We determine the strain along [0001] under uniaxial stress at which Zn4Hg4SeS7 (P3m1) has a volume per atom of 23.78 Å³. The tolerance is 0.02 Å³. Calculations use PET-OMat-S as implemented in UPET. Calculations are available only at -4.5, -3, -1.5 and 0 %.

The initial setting is 0 %. It yields 23.91 Å³.

The current result is too high. It is known that stretching a crystal usually gives it more volume. This points to -1.5 %, which yields 23.78 Å³. The search is complete after two runs, as this result lies within the tolerance.